# Finding the biaxial strain in the (001) plane that gives Sr2RuSnO6 (I4/m) a chosen volume per atom

For Sr2RuSnO6 (I4/m), the volume per atom is to reach 12.952 Å³, within 0.030 Å³. The biaxial strain in the (001) plane needed for this is found with PBEsol calculations in VASP. Values can be obtained at -1.6, -0.8, 0, +0.8 and +1.6 %, but not in between.

At -1.6 %, the first run gives 12.419 Å³. So far the value is too low. It is known that stretching a crystal usually gives it more volume. The search therefore moves to 0 %, which gives 12.668 Å³.

A straight line through the last two points crosses the target at about +1.82 %. The run at +1.6 %, the nearest setting, gives 12.935 Å³. This lies close enough to the target of 12.952 Å³. The search stops after three runs.

The table that follows summarises the runs. Their order is the order of calculation.

```
strain (%),volume per atom (Å³)
-1.6,12.419
0,12.668
1.6,12.935
```